What pressure gives Al2Ru (I4/mmm) the density we want?

At which pressure does the density of Al2Ru (I4/mmm) reach 6.580 g/cm³, give or take 0.020 g/cm³? Calculations with MACE-MPA-0 in MACE can answer that. The choice is limited to the settings that can actually be calculated, namely 0, 4, 8 and 12 GPa.

We start at 8 GPa and get 6.481 g/cm³. With the current value too low, we can use a simple physical fact. Pressure raises the density. Following this, the search moves to 12 GPa and obtains 6.592 g/cm³. This is close enough to the target of 6.580 g/cm³, and the search stops. Interpolated between the runs, the precise point for 6.580 g/cm³ lies near 11.57 GPa.